For SiC (P6_3mc), we look for the biaxial strain in the (11-20) plane at which the mean nearest-neighbour distance comes to 1.899 Å, within 0.001 Å. Each run is a calculation with EDIP in LAMMPS. Calculations are available only at the following settings: -1, 0, +1 and +2 %.

A first run at -1 % yields 1.875 Å. The value so far is too low. Since stretching a crystal usually moves its atoms apart, the next setting should lie on the side this indicates, so we try 0 %. It gives 1.889 Å.

If we draw a straight line through the last two results, it meets the target near +0.7 %. We run at +1 %, the closest setting available, and obtain 1.894 Å. A straight line through the last two runs reaches the target at about +2.0 %. The nearest available setting is +2 %, which gives 1.899 Å. The result lies within the tolerance, so no further runs are needed.

All the runs discussed so far appear in the table below, listed in the order they were done.

| strain (%) | mean nearest-neighbour distance (Å) |
|---|---|
| -1 | 1.875 |
| 0 | 1.889 |
| 1 | 1.894 |
| 2 | 1.899 |